## Control of the density of GeSn3Te3Se (R3m) by biaxial strain in the (0001) plane

We sought the biaxial strain in the (0001) plane at which the density of GeSn3Te3Se (R3m) reaches 6.180 g/cm³, within 0.006 g/cm³, using PBEsol calculations in CP2K 2026.2. Only the settings -3, -2, -1 and 0 % can be computed.

At -2 %, the first calculation gave 6.145 g/cm³. So far the result is too low. It is known that stretching a crystal usually lowers its density. The search therefore moves to -3 %. There the value is 6.177 g/cm³. This lies within the tolerance of the target value. No further runs are needed.